We want to find, among 12 crystals of space group R-3m, a crystal with a density of 4.32 g/cm³, allowing 0.30 g/cm³ either way. The density is calculated for one candidate after another with PBE in VASP. For every candidate, the mean atomic mass is already known. The table lists it.

```json
[
  {"candidate": "Co3Ir", "mean atomic mass (u)": 92},
  {"candidate": "PrCd3", "mean atomic mass (u)": 120},
  {"candidate": "ZrHfO4", "mean atomic mass (u)": 56},
  {"candidate": "BeAu4O6", "mean atomic mass (u)": 81},
  {"candidate": "K4HgP2", "mean atomic mass (u)": 60},
  {"candidate": "Sc3Al4InN8", "mean atomic mass (u)": 29},
  {"candidate": "TaNbGe2", "mean atomic mass (u)": 105},
  {"candidate": "Sc4AlN5", "mean atomic mass (u)": 28},
  {"candidate": "ZrHf2Nb2N5", "mean atomic mass (u)": 70},
  {"candidate": "Sr2NF", "mean atomic mass (u)": 52},
  {"candidate": "MgCN2", "mean atomic mass (u)": 16},
  {"candidate": "TaNbMn2Ru4", "mean atomic mass (u)": 99}
]
```

Among crystals of space group R-3m, earlier results show that the density is mostly higher when the mean atomic mass is higher. This guides our choice of candidate.

1. We start with TaNbGe2. The calculation gives 9.56 g/cm³.
2. The result is above the target. Following the rule of thumb, we move to a lower mean atomic mass and choose ZrHfO4 (56 u), which gives 8.38 g/cm³.
3. To bring the value down toward the target, we try Sc4AlN5, with a lower mean atomic mass of 28 u. The result is 4.20 g/cm³.

This is within the tolerance of the target, so this crystal is the one we were looking for.